The aim is to find the biaxial strain in the (001) plane giving GaInSb2 (P-4m2) a density of 5.848 g/cm³, accurate to 0.006 g/cm³. Each run is an LDA calculation in GPAW. The runs are restricted to -1, -0.5, 0, +0.5 and +1 %. No other settings can be used.

A first calculation at 0 % yields 5.858 g/cm³.

As stretching a crystal usually lowers its density, and the result so far is too high, +0.5 % is tried next. It yields 5.830 g/cm³.

Between the neighbouring settings 0 % and +0.5 % the result crosses 5.848 g/cm³, but neither run is within the tolerance, so no available setting will do. The closest result is 5.858 g/cm³, from 0 %. A linear estimate places the target at about +0.18 %.